**A crystal with a set change in volume per atom among point defects in crystals that contain platinum**

Which of 10 point defects in crystals that contain platinum has a change in volume per atom of -3.8 %, within 0.1 %? The change in volume per atom is calculated for one candidate at a time, with r2SCAN+D3(BJ) in VASP 6.6.1. The distance to the site's neighbours of each candidate is known from earlier calculations. The table below lists them.

```
candidate    crystal structure                      defect  mean distance to neighbours (Å)
Pt4Te3Se3S2               P3m1                    16.7% Cl                           2.6556
TiPtTe2Se2                  Pm   P-doped, cell of 24 atoms                           2.4373
PtSeS                    P-3m1  Ga-doped, cell of 24 atoms                           2.5099
ZrPtTeSe3                 P3m1  Sb-doped, cell of 24 atoms                           2.6330
Zr2Pt3Se7S3               P3m1                    4.76% As                           2.4756
ZrPt2Se6                 P-3m1  As-doped, cell of 36 atoms                           2.5114
HfPtSe4                  P-3m1  La-doped, cell of 24 atoms                           2.9073
PtPBr                     P3m1  Ge-doped, cell of 27 atoms                           2.5241
PtSn2S6                   C2/m   P-doped, cell of 27 atoms                           2.4905
Pt2SnSe6                 P-3m1                    4.17% Sb                           2.8612
```

Known trend for point defects in crystals that contain platinum: distance to the site's neighbours and change in volume per atom mostly rise together. The choice of candidates follows this. Candidate 1 is Ga-doped PtSeS. The calculated change in volume per atom is -2.2 %. Too high. So the next pick has a smaller distance to the site's neighbours. P-doped TiPtTe2Se2, with 2.4373 Å, gives -3.8 %. The target was -3.8 %. This crystal meets it. No further candidates are needed.